Calculations with PBE in SIESTA 5.4.2 serve to find the biaxial strain in the (001) plane that brings the effective electron mass of TaNbAl2O8 (Cm) to 1.580 mₑ, to within 0.010 mₑ. The calculations rest on structures relaxed earlier with PBEsol. Calculations are available only at 0, +1.2, +2.4 and +3.6 %, so the answer must be chosen from these settings.

In the first run, at 0 %, the value obtained is 1.415 mₑ. A value below the target at the extreme first setting leaves only the settings on one side. Of these, +1.2 % comes next and yields 1.504 mₑ. A straight line through the two latest results gives about +2.2 % for the target. The nearest available setting, +2.4 %, yields 1.587 mₑ. With this result inside the tolerance, the search stops.

A complete list of the runs, in the order they were made, appears in the table below.

```
strain (%)  electron mass (mₑ)
0                        1.415
1.2                      1.504
2.4                      1.587
```